For SiGe (P6_3mc), we look for the biaxial strain in the (0001) plane that gives a mean nearest-neighbour distance of 2.33 Å within 0.01 Å. The mean nearest-neighbour distance is calculated with PBEsol, using VASP. Runs can be done at -4.5, -3, -1.5 and 0 %, and at no other setting.

We start at 0 %. The result is 2.39 Å. At this point the result is too high. It is known that stretching a crystal usually moves its atoms apart. Applying this, the next setting is -3 %, and the run gives 2.35 Å. A straight line through the last two runs reaches the target at about -4.5 %. The nearest available setting is -4.5 %, and it gives 2.33 Å. The value is close enough to the target of 2.33 Å, so no further run is needed.